**Dependence of the Fermi velocity of ZnNiSe2 (R-3m) on the biaxial strain in the (0001) plane**

The question here is which biaxial strain in the (0001) plane gives ZnNiSe2 (R-3m) a Fermi velocity of 5.20 ×10⁵ m/s, within 0.01 ×10⁵ m/s. It is answered by a series of PBE calculations in Elk 10.4.9. Calculations are available only at the settings -2.4, -1.6, -0.8 and 0 %.

At 0 %, the first calculation yields 4.93 ×10⁵ m/s.

The result of the first run, made at an end of the range, is too low. Only settings on one side are left, and -1.6 % comes next, giving 5.11 ×10⁵ m/s.

A straight line through the last two runs reaches the target at about -2.40 %. The nearest available setting is -2.4 %, which gives 5.20 ×10⁵ m/s.

The target is met at -2.4 %, where the calculation gives 5.20 ×10⁵ m/s. This took three runs.